Objective: find the number of layers at which the ionisation energy of AlCl3 (C2/m) reaches 7.593 eV within 0.007 eV. Each run is an LDA calculation in GPAW 26.7.0. Atomic positions and cell parameters were taken from a preceding r2SCAN+D3(BJ) relaxation. Runs are available only at the following settings: 1, 2, 3 and 4 layers.

Starting at 1 layer, the result is 7.739 eV.

The initial run, at the outermost available setting, gave a value that is too high. One side of the range is left. 2 layers is tried next and yields 7.655 eV.

The change was in the right direction but too small. Continuing to 3 layers gives 7.611 eV.

The last step went in the right direction but not far enough. The next run is at 4 layers, further on, and gives 7.590 eV.

This meets the target within the tolerance, which concludes the search.